# Selection of aluminium-doped crystals by maximum gap near the Fermi level

Which of 11 aluminium-doped crystals has a maximum gap near the Fermi level of 0.84 eV, within 0.20 eV? The maximum gap near the Fermi level is calculated for one candidate at a time with PBEsol in VASP. Earlier calculations give the following distances to the site's neighbours for the candidates.

```
candidate	crystal structure	defect	mean distance to neighbours (Å)
Si7Ge5N16	P1	Al-doped, cell of 28 atoms	1.86
Cd3HgS4	P-43m	Al-doped, cell of 32 atoms	2.29
KMgF3	cubic perovskite	Al-doped, cell of 35 atoms	1.86
ZnCdTe2	R3m	Al-doped, −3% biaxial strain in the (0001) plane, cell of 28 atoms	2.65
Mg3ZnO4	Pm-3m	Al-doped, cell of 64 atoms	1.95
Zn5SeS4	Cm	Al-doped, cell of 30 atoms	2.30
Li4Zn4As3P	P-43m	Al-doped, cell of 24 atoms	2.51
MgZn2O3	Cm	Al-doped, cell of 36 atoms	1.80
GaAgTe2	I-42d	Al-doped, cell of 32 atoms	2.63
Mg2SiO4	Imma	Al-doped, cell of 28 atoms	1.93
CaMgC2O6	R-3	Al-doped, cell of 40 atoms	1.74
```

Candidates are selected according to a trend among aluminium-doped crystals: earlier results show that a larger distance to the site's neighbours mostly goes with a smaller maximum gap near the Fermi level.

Calculation begins with Al-doped MgZn2O3, whose maximum gap near the Fermi level is 1.51 eV. Too high, so the search turns to a larger distance to the site's neighbours, choosing Al-doped Mg2SiO4 (1.93 Å), which gives 2.89 eV. Al-doped Mg2SiO4 moves the result away from the target, so more than distance to the site's neighbours matters. To lower the result, Al-doped Cd3HgS4, with a larger distance to the site's neighbours of 2.29 Å, is calculated next: 0.70 eV. This crystal meets the criterion, and the search concludes after three runs.